**Searching crystals that contain oxygen for a given band gap**

The task is to find, among 15 crystals that contain oxygen, one whose band gap is 1.733 eV to within 0.200 eV. Each candidate is calculated separately with PBEsol in GPAW 26.7.0.

For each candidate the formation energy is already known from earlier calculations:

\begin{tabular}{lrr}
\hline
candidate & structure & formation energy (eV/atom) \\
\hline
CaSi2O5 & C2/c & -2.9214 \\
TaNbV2O8 & Imm2 & -2.5975 \\
YOF & P4/nmm & -3.9487 \\
WBi2O6 & Aea2 & -1.7619 \\
SiGeSb2O & Cc & -0.3695 \\
MgZn2CuO4 & P3m1 & -1.4707 \\
CaZrTiPbO6 & Pmm2 & -2.8339 \\
ZrHfTi2O8 & I-4 & -3.3153 \\
SrTi2PbO6 & I-42m & -2.7927 \\
Zn3CdSi2Ge2O12 & P1 & -1.7927 \\
V2WMoO10 & P-4 & -2.1546 \\
Ba2SrTiMoO8 & R3m & -2.8016 \\
ZrHf2TiO8 & P-42m & -3.4229 \\
Sc2FeBiO6 & Cm & -2.2450 \\
GePbO4 & Cmmm & -1.2478 \\
\hline
\end{tabular}

The choice is guided by earlier results for crystals that contain oxygen, in which a higher formation energy mostly comes with a smaller band gap.

The first candidate is ZrHfTi2O8, with a band gap of 3.188 eV. To bring the value down, we pick a crystal whose formation energy is higher: TaNbV2O8, at -2.5975 eV/atom. The result is 0.000 eV. A linear estimate based on the last two results points to a formation energy of about -2.9877 eV/atom. We take CaSi2O5, whose formation energy of -2.9214 eV/atom is closest among those left, and get 4.945 eV. The linear estimate from the last two results is a formation energy of about -2.7110 eV/atom. Of the crystals left, SrTi2PbO6, at -2.7927 eV/atom, is nearest, and it gives 1.846 eV. No further crystals need to be checked, since this one is within the tolerance of the target.